# Identifying crystals that contain cadmium with a target volume per atom

Which of 16 crystals that contain cadmium has a volume per atom of 10.428 Å³, within 1.000 Å³? To answer this, the volume per atom is calculated candidate by candidate at the r2SCAN+D3(BJ) level using VASP.

Known values of the mean atomic mass for all candidates are summarised as follows.

```
candidate,structure,mean atomic mass (u)
Cd4Te3Se,Pmm2,114
MgCdS2,R-3m,50
LiCdH2,P4/mmm,30
LaCd4,I4/mmm,118
CdSn3O4,Pmm2,67
CdHg3O4,Pm,97
CdSe,P3_221,96
CdZnS2,P3m1,60
CdH6C2,P2_1/c,16
ZnCdSnO3,P4mm,57
CsCdF3,cubic perovskite,60
CdO,rock salt,64
CdI2,P6_3mc,122
CdSe,rock salt,96
CdSnTeSe,P-6m2,109
Cd5HgSe3S3,P3m1,91
```

Previous results for crystals that contain cadmium reveal a positive correlation: those with a higher mean atomic mass mostly exhibit a larger volume per atom. This informs the order of evaluation.

The first candidate, CdSe (rock salt), gives a volume per atom of 22.617 Å³. Since the result lies above the target, the next candidate should have a lower mean atomic mass. The choice is MgCdS2 (50 u), giving 18.651 Å³. With the value too high, a lower mean atomic mass is sought, and CdH6C2 (16 u) is selected. It returns 9.861 Å³. The target is reproduced within the tolerance, and this crystal is accordingly selected.